We seek, among 11 crystals of space group R3m, one whose density of states at the Fermi level is 0.175 states/eV per atom within 0.030 states/eV per atom, calculating the density of states at the Fermi level of one candidate at a time with PBE+D3(BJ) in VASP 6.6.1.

The volume per atom of each candidate is known from earlier calculations:

| candidate | volume per atom (Å³) |
|---|---|
| GePbAs2 | 30.042 |
| GaTlTeS | 27.927 |
| ScSbTe2Se | 27.741 |
| In2Te2S | 27.350 |
| ReSeS | 17.873 |
| GaAsTeSe2 | 23.277 |
| ReTeSe | 21.449 |
| TaS2 | 18.453 |
| GaInTeSe2 | 24.801 |
| ScGaTeSe2 | 23.775 |
| NbTeSe | 23.230 |

Earlier results for crystals of space group R3m show that those with a larger volume per atom mostly have a lower density of states at the Fermi level. This guides the choice among the candidates.

The first candidate is TaS2. Its density of states at the Fermi level: 0.767 states/eV per atom. The result exceeds the target. Next: GaInTeSe2, whose volume per atom is larger (24.801 Å³). Result: 0.299 states/eV per atom. The last two results, joined by a straight line, place the target near a volume per atom of 26.483 Å³. In2Te2S, with 27.350 Å³, comes nearest and gives 0.331 states/eV per atom. Result for In2Te2S: further from the target, against expectation from volume per atom. The search continues nonetheless. Since the last result is too high, the next candidate has a larger volume per atom: GePbAs2, at 30.042 Å³, giving 0.163 states/eV per atom. The target is 0.175 states/eV per atom, and this crystal meets it. Total: four runs.